Among 14 films with (001) faces that contain oxygen, one with an electron affinity of 2.845 eV, to within 0.100 eV, is sought. Each candidate is calculated in turn with LDA in GPAW. Before these calculations, all structures had been relaxed with PBEsol. For each candidate, the band gap is known from earlier calculations:

| candidate | crystal structure | film | band gap (eV) |
|---|---|---|---|
| HfO2(001) | rutile | 6.4 Å | 4.084 |
| ScTaO4(001) | P2/c | 10.2 Å | 3.226 |
| Zr3Hf2O10(001) | – | 8 Å, Hf at the surface | 3.087 |
| AlGaO3(001) | C2/m | 11.1 Å | 1.871 |
| Ti3Ta2O10(001) | – | 7 Å, Ta at the surface | 0.178 |
| TiO2(001) | rutile | 4.4 Å | 1.257 |
| ZrO2(001) | – | 8 Å, O at the surface | 3.759 |
| MgZnO2(001) | – | 12 Å, Zn at the surface | 1.175 |
| CaMgO4(001) | P2_1/c | 5.2 Å | 3.100 |
| SiO2(001) | P4_32_12 | 8.8 Å | 3.607 |
| GeO2(001) | rutile | 5.8 Å | 2.255 |
| GeSnO4(001) | P2_1/c | 5.1 Å | 0.925 |
| TeO2(001) | P4_12_12 | 9.3 Å | 2.412 |
| SiGeO4(001) | P2_1 | 21.1 Å | 2.842 |

Among films with (001) faces that contain oxygen, a larger band gap has mostly gone with a smaller electron affinity in earlier results. The search uses this to pick the next candidate.

SiGeO4(001) comes first and gives an electron affinity of 5.230 eV. The result exceeds the target. HfO2(001), whose band gap is larger at 4.084 eV, follows and gives 2.786 eV. This crystal satisfies the target, and no further candidates are needed.